# Adjusting the biaxial strain in the (100) plane to obtain a chosen volume per atom for ZnAlInTe2S2 (C2)

The aim is to find the biaxial strain in the (100) plane at which the volume per atom of ZnAlInTe2S2 (C2) reaches 28.16 Å³, within 0.04 Å³. Calculations with r2SCAN in VASP 6.6.1 are used to answer this. Only the settings -1.6, -0.8, 0, +0.8 and +1.6 % were available for the runs.

We start at +0.8 %, where the calculation yields 27.96 Å³. At this point the result is too low. It is known that stretching a crystal usually gives it more volume. This points the search toward +1.6 %, where the value is 28.17 Å³. This meets the target of 28.16 Å³ within the tolerance, so the search stops after two runs. By interpolation between the results, a value of exactly 28.16 Å³ corresponds to about +1.562 %.